Among 12 aluminium-doped crystals, one with a maximum gap near the Fermi level of 2.771 eV, within 0.100 eV, is sought. Candidates are calculated one at a time with PBE in the unnamed code. The table lists the distance to the site's neighbours of each candidate, as obtained in earlier calculations.

| candidate | crystal structure | defect | mean distance to neighbours (Å) |
|---|---|---|---|
| MgZn2S3 | R3m | Al-doped, cell of 48 atoms | 2.325 |
| HfPtSe2S2 | Imm2 | Al-doped, cell of 24 atoms | 2.514 |
| SnPbTeS | R3m | Al-doped, cell of 28 atoms | 2.402 |
| Si3Ge3N8 | Pm | Al-doped, cell of 28 atoms | 1.846 |
| Si3SnO8 | Immm | Al-doped, cell of 48 atoms | 1.918 |
| ZrHfGe2O8 | I-4 | Al-doped, cell of 24 atoms | 1.814 |
| Si5GeN8 | I-4 | Al-doped, cell of 56 atoms | 1.887 |
| MgMnZn2Cl8 | – | Al-doped, sheet, cell of 36 atoms | 2.365 |
| GeC | wurtzite | Al-doped, cell of 48 atoms | 2.015 |
| Y2Ge2O7 | Fd-3m | Al-doped, cell of 44 atoms | 1.941 |
| TiZnO3 | Pna2_1 | Al-doped, cell of 40 atoms | 1.953 |
| MnZnS2 | Cm | Al-doped, cell of 32 atoms | 2.297 |

Among aluminium-doped crystals, those with a larger distance to the site's neighbours have mostly had a smaller maximum gap near the Fermi level in earlier results, and the choice of candidates follows this. First candidate: Al-doped MgMnZn2Cl8, giving 1.877 eV. The result is too low, so Al-doped MnZnS2 follows, with a smaller distance to the site's neighbours of 2.297 Å. It yields 1.118 eV. The result for Al-doped MnZnS2 moved away from the target, against the rule of thumb, so distance to the site's neighbours is not all that counts. The search goes on. To bring the value up, Al-doped Y2Ge2O7 with a smaller distance to the site's neighbours (1.941 Å) is calculated next: 3.175 eV. A straight line through the last two results puts the target at a distance to the site's neighbours of about 2.011 Å. Of those left, Al-doped GeC comes nearest (2.015 Å) and gives 2.347 eV. A linear estimate from the last two results places the target near a distance to the site's neighbours of 1.977 Å. The closest remaining candidate is Al-doped TiZnO3, at 1.953 Å, giving 2.773 eV. This crystal meets the target 2.771 eV within the tolerance and ends the search after five runs.